Using PET-OMat-S in UPET 0.3.1, we search for the biaxial strain in the (11-20) plane that gives WO3 (P6/mmm) a mean nearest-neighbour distance of 1.919 Å, within 0.001 Å. Calculations were possible only at -1, 0, +1 and +2 %.

We start at 0 %, which gives 1.931 Å. The value so far is too high. Since stretching a crystal usually moves its atoms apart, the next setting should lie on the side that corrects this, so we try -1 %, which gives 1.919 Å. With this result inside the tolerance, we can stop the search.